## Screening sheets that contain gallium by ionisation energy

Sought is a crystal among 15 sheets that contain gallium whose ionisation energy lies within 0.080 eV of 4.457 eV. Calculations use r2SCAN+D3(BJ) in GPAW 26.7.0, one candidate after another. Given data: the band gap of every candidate, taken from earlier calculations.

| candidate | form | band gap (eV) |
|---|---|---|
| Ga2NiS4 | 2 layers | 1.2 |
| Ga2In4TeSe5 | single layer | 1.5 |
| GaTeCl | 2 layers | 2.7 |
| Ga5InTe6 | 2 layers | 1.3 |
| GaS | 4 layers | 2.1 |
| GaIn5Se4S2 | 2 layers | 1.5 |
| Ga2SeS | single layer | 2.7 |
| GaIn2Se3 | 2 layers | 1.6 |
| Ga2GePbTe2 | single layer | 0.2 |
| GaSe | parallel, Se over Se | 2.3 |
| Ga3In3Se4S2 | 2 layers | 1.7 |
| Al2GaTe3 | 2 layers | 1.9 |
| AlGaTe2 | 2 layers | 1.7 |
| GaIn5Te3Se3 | single layer | 1.9 |
| GaInS3 | 2 layers | 2.5 |

For sheets that contain gallium, earlier results suggest that a larger band gap mostly comes with a higher ionisation energy. The candidates are picked with this in mind.

For Ga3In3Se4S2, the first candidate, the calculation gives 5.983 eV. To bring the value down, Ga2GePbTe2 is taken next, since its band gap is smaller (0.2 eV). The result is 4.478 eV. This is the crystal that was looked for, so the search ends here.